Among 11 crystals of space group P3m1, I searched for one with a minimum direct gap within 0.1 eV of 1.4 eV, calculating the candidates one at a time with HSE06@PBE in GPAW. All calculations start from structures that I relaxed earlier with PBE. Below, each candidate is listed with its known mean atomic mass.

| candidate | mean atomic mass (u) |
|---|---|
| GaAl3N4 | 25.8 |
| AlGa2B3N6 | 23.6 |
| LaLuS3 | 82.0 |
| Ca2MgCdO4 | 35.1 |
| LiAgBrCl | 57.5 |
| MgZn7S8 | 46.2 |
| Ga5In3N8 | 50.3 |
| ZnCd3Se4 | 89.8 |
| Si3Ge2C5 | 29.0 |
| Si4PbC5 | 38.0 |
| Cd5HgSe4S2 | 95.2 |

I relied on a trend seen in earlier results for crystals of space group P3m1: where the mean atomic mass is higher, the minimum direct gap mostly falls. For the first candidate, LiAgBrCl, the minimum direct gap is 3.4 eV. Since the result is too high, the next candidate has a higher mean atomic mass. I chose ZnCd3Se4 (89.8 u), which gives 1.4 eV. This crystal meets the target of 1.4 eV, and I ended the search here.